# Finding the share of Cd replaced by Mg that gives CdF2 (fluorite) the wanted electronic permittivity

At which share of Cd replaced by Mg does the electronic permittivity of CdF2 (fluorite) come to 2.845, within 0.040? Calculations with PBEsol in VASP answer this. You may choose from 0, 25, 50, 75 and 100 %, and no other settings are possible.

At 75 %, the first run gives 2.308. The value is too low. One run alone does not tell the direction, so we try 100 % next and get 2.121.

A straight line through the last two runs reaches the target at about 3 %. The nearest available setting is 0 %, which gives 2.867. This result lies within the tolerance, and the search ends here.